# Finding the biaxial strain in the (111) plane that gives Fe5Co3 (Im-3m) a chosen strain normal to the plane

This search looks for the biaxial strain in the (111) plane that gives Fe5Co3 (Im-3m) a strain normal to the plane of 1.1 %, to within 0.2 %. Each run is a PBEsol calculation in VASP. The possible settings are -3, -1.5, +1.5 and +3 %. Values between them were not calculated.

The search starts at -3 %. This gives 2.1 %. The last result was too high. In general, a crystal that is stretched in a plane usually gets thinner across it. This led to -1.5 % as the next setting, with a result of 1.0 %. This is within the tolerance, and the search ended. Interpolation between the runs gives exactly 1.1 % at about -1.64 %.